Target: a Young's modulus of 298.0 GPa, within 10.0 GPa. The candidates are 11 crystals that contain manganese. We run PET-OMat-S calculations in UPET, one crystal after another. The volume per atom of every candidate is already known from earlier calculations. Here they are.

```
candidate    structure  volume per atom (Å³)
MnFe2Pt3          P2/m                14.300
MnFe3B2           Fmm2                 9.021
MnFeNiPt          Cmmm                12.120
MnInNiAu         P-43m                16.214
MnFe2             Fmmm                11.231
Mn2TeS            P3m1                26.642
Mn5Fe5Si2B4         Cm                 9.884
Mn3Fe5Pt2         R-3m                12.212
NbMnSb2          P-3m1                20.957
VMnB4             Pmmm                 7.723
Mn3Fe13         P4/mmm                11.251
```

Among crystals that contain manganese, a larger volume per atom mostly goes with a lower Young's modulus. This comes from earlier results. It helps us pick the next candidate.

1. The first candidate is NbMnSb2. Its Young's modulus comes out as 127.0 GPa.
2. The result is below the target. The next candidate should have a smaller volume per atom. We take MnFe2Pt3, whose volume per atom is 14.300 Å³, and get 205.1 GPa.
3. This is too low. So we pick a crystal with a smaller volume per atom: Mn5Fe5Si2B4, at 9.884 Å³. It gives 305.3 GPa.

This crystal matches the target within the tolerance. The search is done.